Which share of Zn replaced by Mg gives Zn8TeSeS6 (Cm) a Young's modulus of 64.2 GPa, within 1.0 GPa? Runs with SevenNet-l3i5+D3(BJ) in SevenNet settle it. The search is limited to 0, 25, 62.5, 87.5 and 100 %, as runs at other settings are not possible.

At 87.5 % the result is 44.0 GPa.

Too low. One point gives no direction, so the next run is at 62.5 %, with 46.5 GPa.

The last step went the right way but not far enough. At 25 %, further on, the result is 55.9 GPa.

The direction holds, so the next run continues to 0 %. It gives 64.3 GPa.

This is within the tolerance of the target, so the search ends.

An interpolation between the runs gives about 0.3 % for exactly 64.2 GPa.